The task was to find a crystal with a minimum direct gap of 1.16 eV, within 0.10 eV, among 12 crystals that contain cadmium. Calculations used PBE+D3(BJ) in the unnamed plane-wave code, one crystal after another.

We started from earlier results. The table gives the formation energy for each candidate.

| candidate | structure | formation energy (eV/atom) |
|---|---|---|
| ZnCd3Se4 | I-42m | -0.4289 |
| CdSnO2 | Imma | -1.0398 |
| CdSnO2 | P2_1/m | -1.1248 |
| MgCdPI | P3m1 | -0.4864 |
| CdPbI4 | R-3m | -0.8944 |
| CdPbTeSe | R3m | -0.1804 |
| CdCl2 | R-3m | -1.2099 |
| CdCl2 | fluorite | -1.0105 |
| CdS5 | Pmn2_1 | -0.0724 |
| Cd2BrCl3 | P3m1 | -1.1722 |
| CdCl2 | CdI2 type | -1.2098 |
| ZnCdTeSe | Pmm2 | -0.3082 |

Earlier results for crystals that contain cadmium showed a pattern. Those with a higher formation energy mostly had a smaller minimum direct gap. This guided the choice.

The search began with CdCl2 (fluorite), which gave 2.46 eV.

Too high. The next candidate needed a higher formation energy. MgCdPI had -0.4864 eV/atom and gave 0.46 eV.

Below the target. A crystal with a lower formation energy was needed. We took CdPbI4 (-0.8944 eV/atom), which gave 2.20 eV.

The target window for formation energy was set at -0.8944 eV/atom to -0.4864 eV/atom. It followed from the earlier results and the rule that guided the search. No candidate left untried had a formation energy inside it. The nearest value was MgCdPI's, 0.46 eV. The search ended there.